**Searching among crystals that contain aluminium for a target formation energy**

This section seeks, among 14 crystals that contain aluminium, one whose formation energy is -2.152 eV/atom within 0.090 eV/atom. Each candidate is calculated in turn with PBEsol in VASP 6.6.1. Earlier calculations give the mean nearest-neighbour distance of each candidate, as listed below.

\begin{tabular}{lrr}
\hline
candidate & structure & mean nearest-neighbour distance (Å) \\
\hline
AlCo3Cu4 & P3m1 & 2.484 \\
BaAl2RuO6 & P2\_1/m & 1.855 \\
AlIn7Sb2P6 & Pm & 2.533 \\
AlWN2 & P-6m2 & 2.115 \\
AlAs2N3 & R3 & 1.902 \\
AlGa2As2N & Imm2 & 2.215 \\
GaAlSb2 & P-4m2 & 2.656 \\
NbAlSiGeO8 & I-4m2 & 1.735 \\
BaSrAl8 & Cmmm & 2.806 \\
AlGaCu2O4 & Pnnm & 1.874 \\
YAl2Ge2 & P-3m1 & 2.613 \\
TaAl2Co & Fmmm & 2.672 \\
Sc6AlGaC2 & P4/mmm & 2.409 \\
Al2AsN & Pm & 2.066 \\
\hline
\end{tabular}

For crystals that contain aluminium, earlier results indicate that a larger mean nearest-neighbour distance usually comes with a higher formation energy. The search uses this as a guide. A first calculation for BaSrAl8 yields -0.233 eV/atom. With the value too high, Al2AsN follows, having a smaller mean nearest-neighbour distance of 2.066 Å. It gives -0.609 eV/atom. Since the value is too high, a crystal with a smaller mean nearest-neighbour distance is chosen next. This is NbAlSiGeO8, with 1.735 Å, and it gives -2.472 eV/atom. According to a linear estimate from the last two results, the target lies at a mean nearest-neighbour distance of about 1.792 Å. Among those left, BaAl2RuO6 is nearest (1.855 Å) and gives -2.210 eV/atom. This crystal is therefore the one that was sought.